The question is at which strain along [0001] under uniaxial stress the mean nearest-neighbour distance of HfN (NiAs type) reaches 2.240 Å, within 0.001 Å. I answered it with PET-OMAD-S calculations in UPET. For this one, runs can be done at -2.25, -1.5, -0.75 and 0 % and nowhere in between.

Starting at −2.25 %, the run gives 2.237 Å. At this point the result is too low. The physics helps here: stretching a crystal usually moves its atoms apart. So −1.5 % is the sensible next step, and it returns 2.240 Å. That meets the target within the tolerance, and the search ends here.